To establish the share of S replaced by Se that gives WMoS4 (single layer) a band gap of 1.918 eV, within 0.010 eV, a series of SCAN calculations is run in VASP 6.6.1. Structural relaxation had been performed separately, with LDA, before the values reported here were computed. Calculations are available only at 0, 12.5, 75 and 100 %.

The search begins at 0 %, where the result is 1.979 eV. A value that is too high at the very edge of the range leaves only one direction open. Accordingly, 75 % is tried next, with a result of 1.833 eV. On a linear estimate from the last two points, the target would be met at about 31 %. A run at 12.5 %, the nearest setting available, gives 1.913 eV. With this result inside the tolerance, the search is complete after three runs.

All runs are listed in the following table in the order of their execution.

```
share replaced (%),band gap (eV)
0,1.979
75,1.833
12.5,1.913
```